For Cd2PI (R3m), the biaxial strain in the (0001) plane is sought that yields an in-plane stress of -1.005 GPa, with a tolerance of 0.200 GPa. Answers are obtained from PET-OMat-S+D3(BJ) calculations carried out with UPET 0.3.1. The set of settings at which runs were possible comprises -1.5, -0.75, +0.75 and +1.5 % and no others.

We begin at +1.5 %, which gives 1.304 GPa. The current value is too high. As more stretching needs more tensile stress, the appropriate next setting is +0.75 %, for which the calculation returned 0.687 GPa. A linear estimate based on the last two runs places the target near -1.31 %. The closest available setting is -1.5 %, which yields -1.488 GPa. From a linear estimate through the last two points, the target is expected near -1.00 %. We therefore run at -0.75 %, the closest available setting, and obtain -0.731 GPa. Results for the neighbouring settings -1.5 % and -0.75 % lie on either side of the target of -1.005 GPa, and neither is within the tolerance. The best available setting is thus -0.75 %, which gives -0.731 GPa. Interpolating linearly between the two results yields an estimate of about -1.02 %.

For reference, the complete sequence of runs is given in the following table.

| strain (%) | in-plane stress (GPa) |
|---|---|
| 1.5 | 1.304 |
| 0.75 | 0.687 |
| -1.5 | -1.488 |
| -0.75 | -0.731 |